For Al (hcp), the biaxial strain in the (0001) plane is varied until the mean nearest-neighbour distance comes within 0.0030 Å of 2.8509 Å, with each setting calculated in LAMMPS 22 Jul 2025 at the EAM level. Only the settings -1, -0.5, 0, +0.5 and +1 % are available for runs.

At 0 %, a value of 2.8357 Å is obtained in the first run.

The next setting is +0.5 %, since the value so far is too low and stretching a crystal usually moves its atoms apart. The run with +0.5 % returns 2.8499 Å. This result is accepted as within the tolerance, and the search is concluded.